Biaxial strain in the (001) plane needed for a given in-plane stress in In2Ge2O7 (Fd-3m)

The question here is at which biaxial strain in the (001) plane the in-plane stress of In2Ge2O7 (Fd-3m) reaches 8.454 GPa, within 0.900 GPa. It is answered with LDA calculations in Quantum ESPRESSO 7.5. For this question the available runs cover -2, -1, +1 and +2 % only.

The search begins at −1 %, where the result is −4.509 GPa. The value so far is too low, and since more stretching needs more tensile stress, the next setting to try is +2 %, which gives 8.889 GPa. This meets the target of 8.454 GPa within the tolerance, and the search is complete.